To find which of 10 crystals that contain scandium has an effective hole mass of 2.15 mₑ within 0.07 mₑ, candidates are calculated one at a time with vdW-DF2 in SIESTA. Structural relaxation was done beforehand with r2SCAN, a different method from that of the calculations themselves. The table below lists the band gap of every candidate, taken from earlier calculations.

```json
[
  {"candidate": "ScNbO4 (P-4m2)", "band gap (eV)": 1.855},
  {"candidate": "YSc3Al2N6 (Pmm2)", "band gap (eV)": 0.604},
  {"candidate": "ScAl3N4 (Cm)", "band gap (eV)": 3.664},
  {"candidate": "Sc3Al2InN6 (Pmm2)", "band gap (eV)": 1.062},
  {"candidate": "Sc2Hg3Sb4 (P-43m)", "band gap (eV)": 0.392},
  {"candidate": "Sc2TaVO8 (I-4)", "band gap (eV)": 2.448},
  {"candidate": "YScIn2N4 (Cm)", "band gap (eV)": 1.117},
  {"candidate": "Sc2TaNbO8 (I-4)", "band gap (eV)": 3.325},
  {"candidate": "Sc2TaBiO8 (I-4)", "band gap (eV)": 1.669},
  {"candidate": "Sc3Al2GaN6 (Pmm2)", "band gap (eV)": 1.003}
]
```

Among crystals that contain scandium, a larger band gap has mostly gone with a larger effective hole mass in earlier results, and the search uses this as a guide. Starting with ScNbO4, the effective hole mass comes out at 1.35 mₑ. The value falls short of the target. Next is Sc2TaVO8, which has a larger band gap (2.448 eV), and it gives 2.15 mₑ. This is the crystal the search was looking for, found after two runs.